Strain along [111] under uniaxial stress as a control parameter for the uniaxial stress of EuO (rock salt)

The aim was to identify the strain along [111] under uniaxial stress at which EuO (rock salt) has a uniaxial stress of 0.77 GPa, within 0.10 GPa. To this end, MACE-MPA-0 calculations were carried out with MACE. The search is limited to the values -1, -0.5, +0.5 and +1 %, at which calculations can be performed.

The search was started at −0.5 %, where −0.75 GPa was found.

The value obtained so far was too low. Since more stretching needs more tensile stress, the search moved to +1 %, which gave 1.50 GPa.

From a straight line through the two most recent points, the target is expected at about +0.51 %. The run at +0.5 %, the nearest available setting, yielded 0.75 GPa.

Agreement within the tolerance was thereby reached after three runs, and the search was ended.

For reference, the runs discussed above are tabulated below in the order in which they were made.

| strain (%) | uniaxial stress (GPa) |
|---|---|
| −0.5 | −0.75 |
| 1 | 1.50 |
| 0.5 | 0.75 |